Objective: find the biaxial strain in the (001) plane at which the density of Al5CuWMo (P4/mmm) reaches 7.15 g/cm³, within 0.02 g/cm³. Method: LDA calculations in SIESTA 5.4.2. Calculations can be carried out for -1.6, -0.8, 0, +0.8 and +1.6 % only, and at no other setting.

Starting at 0 %, the calculation gives 7.05 g/cm³.

Value so far: too low. Known behaviour: stretching a crystal usually lowers its density. Next setting: −0.8 %, result 7.14 g/cm³. This is within tolerance of the target, and the search ends.